The aim is to find, among 12 crystals that contain lithium, a crystal whose minimum direct gap comes to 2.734 eV within 0.200 eV. The minimum direct gap of one candidate at a time is calculated with HSE06@PBE in GPAW 26.7.0. The crystal structures used here had already been relaxed with PBEsol before these calculations were run. The following table lists the candidates together with their mean atomic masses, which were available beforehand.

```
candidate             mean atomic mass (u)
Li2MgTa2O7 (I4/mmm)                   42.7
BaLiAs (P-6m2)                        73.1
LiYTe2 (R-3m)                         87.8
LiInW2O8 (C2/c)                       51.5
Li6ICl5 (Cmmm)                        28.8
LiIn2AuSe4 (I-4)                      93.7
NaLiB2H8 (Amm2)                        5.0
NaLiCl2 (Amm2)                        25.2
LiZnN (half-Heusler)                  28.8
Li2As2C (I4/mmm)                      35.1
BaLi4Se2I2 (P4/mmm)                   64.1
Li2Ag2I2O (I4/mmm)                    71.3
```

Since earlier results for crystals that contain lithium show that those with a higher mean atomic mass mostly have a smaller minimum direct gap, the mean atomic mass served as a guide in choosing the next candidate.

Calculating LiInW2O8 first yields a minimum direct gap of 5.010 eV. That result is too high, so the next candidate is a crystal with a higher mean atomic mass: BaLiAs, whose mean atomic mass is 73.1 u. It gives 1.236 eV. According to a linear estimate based on the last two results, a mean atomic mass of about 64.5 u should meet the target. Of the remaining candidates, BaLi4Se2I2 lies closest at 64.1 u, and the calculation returns 2.306 eV. For this search, the expected mean atomic mass lay between 51.5 u and 64.1 u, as indicated by the results so far and by the rule used to choose candidates. Since no untried candidate has a mean atomic mass in that window, the search was ended there. The closest value came from BaLi4Se2I2, at 2.306 eV.